A target formation energy among crystals of space group Amm2 that contain arsenic

This search goes through 11 crystals of space group Amm2 that contain arsenic to find one with a formation energy of -0.094 eV/atom, within 0.008 eV/atom. Candidates are calculated one by one with PBEsol, using the unnamed plane-wave code.

The following table shows each candidate with its known mean atomic mass.

| candidate | mean atomic mass (u) |
|---|---|
| In4As3P | 89.4 |
| Al2Ga2SbAs3 | 67.5 |
| Al3InSbAs2P | 62.3 |
| AlIn3BiAs3 | 100.6 |
| Al2In2As3N | 65.3 |
| AlGa2InAs4 | 72.6 |
| GaIn3BiAs3 | 106.0 |
| Au4SiPbAs2P2 | 123.5 |
| Al2In2BiAs3 | 89.7 |
| Al2In2Sb3As | 90.5 |
| In4SbAs3 | 100.7 |

To decide which candidate to try, we use what is known about crystals of space group Amm2 that contain arsenic. Earlier results show that those with a higher mean atomic mass mostly have a higher formation energy. The first calculation is for Au4SiPbAs2P2 and gives 0.104 eV/atom. The value exceeds the target, so a crystal with a lower mean atomic mass comes next. For In4As3P, with 89.4 u, the result is -0.193 eV/atom. Linear estimate: a mean atomic mass of about 100.8 u. Nearest candidate left: In4SbAs3, with 100.7 u. Result: -0.140 eV/atom. From the last two results, a straight line points to a mean atomic mass near 110.5 u. GaIn3BiAs3 is nearest among those left, with 106.0 u, and gives -0.073 eV/atom. The search stops after four runs without a result. According to the results so far and the guiding rule, the mean atomic mass of the wanted crystal should lie between 100.7 u and 106.0 u. No candidate left untried lies within this interval. The closest value came from GaIn3BiAs3: -0.073 eV/atom.